The question here is at which pressure the lattice parameter a of Cd3Cu3P4 (P-42m) reaches 5.6999 Å, within 0.0080 Å. We answer it with calculations using PBE in GPAW. Results can be looked up for the settings 0, 2, 4, 6 and 8 GPa, but not for any intermediate setting.

The search begins with a run at 0 GPa. The result is 5.8573 Å. At this point the result is too high. It is known that pressure usually shortens the lattice parameters. The search therefore continues with 4 GPa, and the value becomes 5.7683 Å. A linear estimate from the last two runs puts the target near 7.1 GPa. We use the closest available setting, 8 GPa, and get 5.6969 Å. The result lies within the tolerance, and no further runs are needed.